### Screening crystals of space group R3m by minimum direct gap

Which of 13 crystals of space group R3m has a minimum direct gap of 1.913 eV, within 0.100 eV? To answer this, we calculated the minimum direct gap of the candidates one at a time, with HSEsol in VASP. The structures used here were relaxed beforehand with PBE. The mean atomic mass of every candidate is already known and is listed in the table below.

```
candidate,mean atomic mass (u)
ScGaN2,35.7
MgSnN2,42.8
Al2CS,24.5
Si3SnC4,31.4
K4PbTeC,71.9
MgGeN2,31.2
MgSiN2,20.1
Al5AsP4,33.4
VAlC2,25.5
GaInAs2,83.6
GaSbN2,54.9
CdPbTeSe,131.5
Cu3TeS3Cl,56.2
```

Among crystals of space group R3m, a higher mean atomic mass has generally gone together with a smaller minimum direct gap in earlier results, so the search was steered accordingly.

We began with Al5AsP4 and obtained a minimum direct gap of 3.037 eV. That was higher than wanted, so the search continued with K4PbTeC, which has a higher mean atomic mass at 71.9 u. Its result was 1.892 eV. The search therefore stopped with this crystal as the one being looked for.